The aim is to find the share of Se replaced by S at which Ga2CuPSe2 (I-4m2) has a longitudinal speed of sound of 5.168 km/s, within 0.040 km/s. Each run is a PBEsol calculation in the unnamed plane-wave code. The available settings are 0, 25, 50, 75 and 100 %, and runs at any other setting are not possible.

The search begins at 25 %, which gives 5.061 km/s.

Too low. To find the direction, a second run follows at 0 %, giving 4.892 km/s.

The last two results, joined by a straight line, reach the target at about 41 %. At 50 %, the nearest available setting, the result is 5.253 km/s.

The target, 5.168 km/s, lies between the results for 25 % and 50 %, which are adjacent settings. Both miss the tolerance. Closest: 50 % (5.253 km/s). A straight line between the two points gives about 39 %.